Among 13 single layers, we look for one with an effective hole mass of 1.139 mₑ, within 0.080 mₑ. Each candidate is calculated in turn, using PBE in FLEUR MaX-R8.1. The crystal structures had been relaxed beforehand with a different method, PBEsol. The band gap of each candidate is known from earlier calculations and is listed below.

| candidate | band gap (eV) |
|---|---|
| SnIBr | 2.19 |
| Ga3P2N | 1.27 |
| SrIBr | 4.49 |
| ScBCO | 0.48 |
| PbCl2 | 3.07 |
| PbIBr | 2.73 |
| InBCO | 0.81 |
| NaBiCl4 | 2.88 |
| LiBiCl4 | 2.92 |
| HfSn2S6 | 1.03 |
| GaBCO | 1.43 |
| WO2 | 1.46 |
| KBiCl4 | 2.76 |

Earlier results for single layers show that those with a larger band gap mostly have a larger effective hole mass. This guides the choice of the next candidate. The first candidate is InBCO, with an effective hole mass of 0.382 mₑ. To bring the value up, we pick WO2, whose band gap of 1.46 eV is larger. This yields 0.786 mₑ. Fitting a straight line to the last two results gives a band gap of about 2.03 eV for the target. The best match left is SnIBr, with 2.19 eV, and it gives 1.080 mₑ. That matches 1.139 mₑ within the tolerance, so this crystal is the one sought, found after three runs.